I sought the biaxial strain in the (10-10) plane at which the strain normal to the plane of YRu3Si2 (P6/mmm) comes to -0.9 % with a tolerance of 0.2 %, running r2SCAN calculations in VASP at several settings. Calculations are available only at the following settings: -2, -1, +1 and +2 %.

The first run, at -2 %, gives 2.0 %. The value so far is too high. Since a crystal that is stretched in a plane usually gets thinner across it, I move to -1 %, which gives 1.0 %.

The straight line through the previous two results meets the target near +0.9 %. I chose +1 % as the closest setting and obtained -0.9 %. With this result inside the tolerance, no further runs are needed. The search took three runs.

For reference, I collect every run from this section in the following table, in the order in which they were carried out.

<table>
<tr><th>strain (%)</th><th>normal strain (%)</th></tr>
<tr><td>-2</td><td>2.0</td></tr>
<tr><td>-1</td><td>1.0</td></tr>
<tr><td>1</td><td>-0.9</td></tr>
</table>